The task is to find the share of Al replaced by In at which the density of AlP (zinc blende) reaches 4.1 g/cm³, within 0.1 g/cm³. This is answered by calculations with PET-OMat-S in UPET 0.3.1. Only the settings 0, 25, 50, 75 and 100 % are available for the runs.

The first run, at 25 %, gives 3.0 g/cm³.

The value is too low, and with only one run the direction is undetermined. The second run, at 75 %, gives 4.1 g/cm³.

This result is acceptable within the tolerance, which ends the search.